### The biaxial strain in the (0001) plane at which MgTe (wurtzite) reaches a given density

The question here is what biaxial strain in the (0001) plane brings the density of MgTe (wurtzite) to 3.82 g/cm³, within 0.01 g/cm³. Runs with PBEsol in VASP 6.6.1 are used to find it. Within this data set, results can only be looked up at -2.4, -1.2, 0, +1.2 and +2.4 %.

Starting at 0 %, the calculation gives 3.78 g/cm³. The current value is too low, and stretching a crystal usually lowers its density. The search therefore moves to -1.2 %, which gives 3.82 g/cm³. This is within the tolerance, and the search ends after two runs.